This search looks for the strain along [11-20] under uniaxial stress that brings the volume per atom of ZnCoTe2 (P-3m1) to 20.516 Å³ (tolerance 0.007 Å³). Calculations use PET-OMat-S in UPET. The available settings are limited to -1.5, -0.75, 0, +0.75 and +1.5 %, and the answer must be sought among these.

We started at 0 % and got 20.579 Å³.

−0.75 % is the next setting to try, since the current value is too high and stretching a crystal usually gives it more volume. It comes out at 20.542 Å³.

From a straight line through the two latest results, the target should be near −1.28 %. At −1.5 %, the closest option, the result is 20.514 Å³.

This falls within the tolerance of the target, and the search ends after three runs.